### Share of O replaced by P needed for a chosen lattice parameter c in ZrO2 (P4_2/nmc)

Target: a lattice parameter c of 6.2916 Å for ZrO2 (P4_2/nmc), within 0.3000 Å. Setting: share of O replaced by P. Method: PBEsol in Quantum ESPRESSO. For this, the options are 0, 6.25, 12.5 and 25 %, with nothing outside that list.

We start at 6.25 %, which gives 5.2973 Å.

Since the result is below the target and one run cannot show the way, the next run is at 25 %. It comes out at 6.8077 Å.

The results at 6.25 % and 25 % bracket the target. A run at 12.5 %, between them, gives 5.5085 Å.

The search ends without a match. The target of 6.2916 Å falls between the results for the neighbouring settings 12.5 % and 25 %, and both miss the tolerance. 25 % comes closest with 6.8077 Å. Interpolating linearly puts the target at roughly 20.0 %.